# A search among crystals of four elements for a chosen volume per atom

The task is to identify, from 15 crystals of four elements, a crystal whose volume per atom equals 20.1 Å³ within 0.4 Å³. I proceed candidate by candidate, calculating the volume per atom with r2SCAN in VASP 6.6.1. To guide the search, I use the mean atomic mass, which is known for all candidates and given below.

\begin{tabular}{lrr}
\hline
candidate & structure & mean atomic mass (u) \\
\hline
SrTa2PbO6 & P4/mmm & 75.27 \\
MgAl4PbO8 & F-43m & 33.39 \\
NaSrTa2O6 & Cmmm & 56.85 \\
SnPbCl2F2 & P4mm & 72.47 \\
ZrHf2TiSi4 & Pm & 76.05 \\
Fe3CoNi5Pt3 & Pmm2 & 92.10 \\
KAgSiF6 & F-43m & 32.12 \\
Ti6FeTeS & P-6 & 55.86 \\
Mg6WSeO12 & R-3 & 30.03 \\
Bi4PIO4 & C2/m & 105.78 \\
MgFe4NiO8 & R3m & 31.03 \\
BaSrRu2O6 & P4/mmm & 52.31 \\
MgZn3Cd4O8 & P1 & 49.88 \\
ZrTiNb2Si4 & Pmm2 & 54.66 \\
BaSbPO2 & P4/mmm & 64.41 \\
\hline
\end{tabular}

In earlier results for crystals of four elements, the mean atomic mass and the volume per atom have mostly risen together, a higher mean atomic mass going with a larger volume per atom. I follow this trend in picking the next candidate.

For KAgSiF6, the first candidate, I obtain 15.4 Å³.

The result is below the target. Moving to a higher mean atomic mass, I took BaSbPO2, at 64.41 u, which gives 18.3 Å³.

On a linear estimate, the target corresponds to a mean atomic mass of about 84.45 u. Among the candidates not yet tried, Fe3CoNi5Pt3 is closest with 92.10 u. Its result is 12.3 Å³.

Against the tendency I had assumed, Fe3CoNi5Pt3 moves the value away from the target. This shows that the mean atomic mass does not determine everything. The search continues. As the value is too low, I went on to Bi4PIO4, whose mean atomic mass of 105.78 u is higher. The calculation gives 20.1 Å³.

This is the crystal I was looking for, so the search ends here, after four runs.